Calculations with PBE in VASP were used to find the biaxial strain in the (010) plane at which the mean nearest-neighbour distance of Cu3Ag3Sn2 (Amm2) came to 2.756 Å, to within 0.001 Å. Runs were available for -2, -1, 0, +1 and +2 %, and only for these.

The run at +1 % came first and yielded 2.763 Å.

The value so far was too high. Because stretching a crystal usually moves its atoms apart, the next run used 0 %, which gave 2.756 Å. This was within the tolerance, and the search ended after two runs.